# Finding the share of Ag replaced by Cu at which AgBr (rock salt) reaches a given transverse speed of sound

We wish to determine the share of Ag replaced by Cu for which AgBr (rock salt) has a transverse speed of sound of 1.29 km/s, allowing a tolerance of 0.02 km/s. Each trial is a calculation with PBEsol, carried out in VASP. Runs may be carried out at 0, 25, 50, 75 and 100 %, and at no other settings.

A first calculation at 50 % gives a value of 1.36 km/s. This value is too high. One run alone cannot show which way to go, so we next calculate at 0 %, with the result 1.24 km/s. Drawing a straight line through the two most recent points, we expect the target at roughly 21 %. The closest setting we can use is 25 %. It gives 1.30 km/s. The target of 1.29 km/s is reached at 25 %, where the value is 1.30 km/s. The search took three runs in total.